For BaTiO3 (R3m), the strain along [0001] under uniaxial stress is varied until the band gap is within 0.02 eV of 2.54 eV. The runs use r2SCAN in Quantum ESPRESSO 7.5. The crystal structures were relaxed with PBEsol before these calculations. No runs can be made at settings other than -3, -1.5, 0, +1.5 and +3 %.

A first run at 0 % yields 2.77 eV.

This is above the target, and one run does not show which direction lowers it, so a second run is made at -3 %. It gives 2.53 eV.

This is within the tolerance, and the search ends here.